### Mean nearest-neighbour distance of AgPt3 (Cmmm) as a function of strain along [001] under uniaxial stress

Calculations with PBEsol in SIESTA 5.4.2 were used to find the strain along [001] under uniaxial stress giving AgPt3 (Cmmm) a mean nearest-neighbour distance of 2.7350 Å, within 0.0020 Å. The set of settings was fixed in advance at -1.5, -1, -0.5 and 0 %, so runs could be made at these values only.

The first run, at 0 %, gave 2.7489 Å. With the value so far too high, the search moved to the side indicated by the physics, because stretching a crystal usually moves its atoms apart. The run at -0.5 % gave 2.7353 Å. The result fell within the tolerance, and no further runs were needed.